Which shear strain between [100] and [001] brings the mean nearest-neighbour distance of Al2AsP (P-4m2) to 2.3899 Å, give or take 0.0007 Å? The calculations below, done with PET-OMAD-S in UPET 0.3.1, settle it. Runs were only possible at 0, +1.5, +3 and +4.5 %, so the answer is limited to those points.

I began at 0 % and got 2.3991 Å.

With the first run at the end of the range already too high, the search could only move one way. Running +1.5 % gave 2.3942 Å.

A straight line through the last two runs reaches the target at about +2.8 %. The nearest available setting is +3 %, which gives 2.3896 Å.

That meets the target: +3 % gives 2.3896 Å, after three runs.

The full list of runs, kept in the order they were carried out, is below.

| strain (%) | mean nearest-neighbour distance (Å) |
|---|---|
| 0 | 2.3991 |
| 1.5 | 2.3942 |
| 3 | 2.3896 |